Determination of the biaxial strain in the (11-20) plane at which Hf2CN (R-3m) attains a target volume per atom

The aim is to find the biaxial strain in the (11-20) plane at which the volume per atom of Hf2CN (R-3m) equals 12.04 Å³ to within 0.04 Å³. Calculations were performed with PBEsol in VASP. Within this data set, the setting takes the values 0, +1, +2 and +3 % only.

A first run was made at +3 %. It gives 12.32 Å³. The value obtained so far is too high, and stretching a crystal usually gives it more volume. The search therefore moved to +2 %, where the result is 12.14 Å³.

A straight line through the last two runs reaches the target at about +1.4 %. The nearest available setting is +1 %, which gives 11.96 Å³. The search ends without a setting within the tolerance. The target of 12.04 Å³ falls between the results at +1 % and +2 %, which are neighbours. Of these, +1 % comes closest with 11.96 Å³. A linear estimate puts the target at about +1.4 %.